The aim is to find the pressure at which YSe (rock salt) has a lattice parameter a of 5.630 Å to within 0.004 Å. Each run is a PBEsol calculation in VASP 6.6.1. No settings other than 0, 1.5, 3 and 4.5 GPa can be run.

The first run, at 0 GPa, gives 5.691 Å. The search moves to 3 GPa, because the value is too high and pressure usually shortens the lattice parameters. The result there is 5.631 Å. That matches the target of 5.630 Å within the tolerance, and the search stops here.